## Crystals that contain arsenic screened for a target band gap

The goal is a band gap of 0.638 eV, within 0.060 eV, and the candidates are 16 crystals that contain arsenic. Calculations with PBE in SIESTA 5.4.2 are done for one candidate at a time. All calculations used structures that had been relaxed beforehand with PBEsol.

The table below lists the mean atomic mass of each candidate, which is already known.

| candidate | structure | mean atomic mass (u) |
|---|---|---|
| TaAs2 | I4/mmm | 110.26 |
| Al7GaAs6P2 | Imm2 | 48.13 |
| AlGaIn2As3P | Cm | 72.76 |
| Al4As3P | Amm2 | 45.46 |
| Ga4AsP3 | Amm2 | 55.84 |
| Al6AsP5 | Pm | 32.64 |
| MnAs | NiAs type | 64.93 |
| CoAs2 | P2_1/c | 69.59 |
| MnAs | Pnma | 64.93 |
| Al2In2As3P | R3m | 67.42 |
| Ir6GeAs | R-3m | 162.61 |
| VAsBr | Cmmm | 68.59 |
| Ga3SbAsP | P3m1 | 72.80 |
| NbAsO4 | Cmmm | 38.64 |
| Al2AsP | F-43m | 39.96 |
| Ga3As2P | P3m1 | 65.00 |

Since earlier results for crystals that contain arsenic mostly pair a higher mean atomic mass with a smaller band gap, the mean atomic mass of each candidate serves as a guide to its band gap.

A first calculation for Al2AsP gives a band gap of 1.423 eV. The result is above the target. We therefore move to a crystal with a higher mean atomic mass, namely Ga3SbAsP (72.80 u), which gives 0.000 eV. A linear estimate puts the target at a mean atomic mass of about 58.08 u. Of the remaining crystals, Ga4AsP3 comes closest with 55.84 u, and its calculation gives 1.414 eV. A linear estimate from the last two results places the target near a mean atomic mass of 65.15 u. The closest remaining candidate is Ga3As2P (65.00 u), which gives 1.009 eV. From the last two results, a straight line reaches the target at a mean atomic mass of roughly 73.39 u. The remaining candidate closest to this is AlGaIn2As3P, at 72.76 u, and it gives 0.669 eV. This is the crystal the search was looking for.